## Screening crystals that contain barium by volume per atom

A volume per atom of 39.26 Å³ is wanted, within 1.00 Å³. The candidates are 11 crystals that contain barium. Each is calculated in turn, with PET-OMAD-S in UPET.

The table below gives the known mean atomic mass of every candidate.

```
candidate    structure  mean atomic mass (u)
BaSrCd4As4        C2/m                    97
Ba2TiSbS6        P-3m1                    64
Ba3Ca       Cu3Au type                   113
Ba2TiNbO6        Fm-3m                    51
BaSrCaMoO6       F-43m                    46
BaAlGa           P-6m2                    78
BaS2              C2/c                    67
Ba3CaNb2O9       P-3m1                    52
BaAgTeF         P4/nmm                    98
BaLi4N2       I4_1/amd                    28
Ba2TaBiO6         I4/m                    76
```

For crystals that contain barium, earlier results indicate that mean atomic mass and volume per atom mostly rise together. The candidates are chosen with this in mind. The first choice is Ba2TiSbS6, with a result of 23.94 Å³. The result is too low. A higher mean atomic mass is therefore sought. BaAgTeF is chosen (98 u), and it gives 24.03 Å³. This is too low. So a crystal with a higher mean atomic mass is taken next: Ba3Ca, with 113 u. It gives 53.89 Å³. The search ends without a match. From the results so far and the search rule, the wanted crystal should have a mean atomic mass between 98 u and 113 u. No untried candidate falls in this range. The closest result was obtained for Ba3Ca, at 53.89 Å³.